Finding the biaxial strain in the (001) plane that gives In3AsP2 (Cm) its wanted volume per atom

The task: find the biaxial strain in the (001) plane that gives In3AsP2 (Cm) a volume per atom of 26.69 Å³, within 0.05 Å³. We use PBE in SIESTA. The available runs use -3, -2, -1 and 0 %, and nothing lies in between.

A first run at 0 % returns 27.78 Å³. At this point the value is too high. The next run uses -2 %, because stretching a crystal usually gives it more volume, and it gives 27.05 Å³.

A straight line through the last two runs reaches the target at about -3.0 %. The nearest available setting is -3 %, and it gives 26.71 Å³. That is close enough to the target of 26.69 Å³, and the search ends here.